This example shows how to search for the share of P replaced by As that brings the formation energy of Y3ZnTlP4 (P-43m) to −0.799 eV/atom, within 0.003 eV/atom. Each run is a PBE calculation in GPAW. We are limited to a fixed set of settings here, namely 0, 25, 50, 75 and 100 %, so no other values can be chosen.

Our first calculation is at 100 %. The result is −0.775 eV/atom.

Our first run sat at one end of the range of settings, and the value it gave was too high. The only way forward is towards the other end, so we try 50 % next and obtain −0.804 eV/atom.

Because the target sits between the results at 50 % and 100 %, we run at 75 % next. The result is −0.790 eV/atom.

Between the neighbouring settings 50 % and 75 %, the result passes the target of −0.799 eV/atom, yet neither lands within the tolerance. The search therefore ends without a match. The nearest result is −0.804 eV/atom, for 50 %, and interpolating in a straight line puts the target at about 59 %.